For 12 crystals with the rutile structure, the aim is to find one with a volume per atom of 15.5 Å³ (tolerance 1.0 Å³). The volume per atom was obtained one candidate at a time, using PBE in the unnamed plane-wave code. Values of mean atomic mass are known in advance for all candidates and are shown below.

```
candidate  mean atomic mass (u)
SnS2                         61
Sr2C                         62
CsTl2                       181
SnTe2                       125
Fe2F                         44
TaSe2                       113
FeNi2                        58
ZnTl2                       158
ZnF2                         34
Mg2Be                        19
PN2                          20
SnSe2                        92
```

Among crystals with the rutile structure, mean atomic mass and volume per atom mostly rise together according to earlier results. This trend was used to pick the next candidate.

The first candidate is ZnTl2, for which a volume per atom of 30.2 Å³ is obtained.

Too high a value is obtained, so the search moves to a lower mean atomic mass. TaSe2, at 113 u, gives 23.6 Å³.

The linear estimate based on the last two points gives a mean atomic mass of about 58 u. Among the candidates not yet calculated, FeNi2 is closest at 58 u. It gives 15.2 Å³.

This crystal meets the tolerance and is the one that was looked for.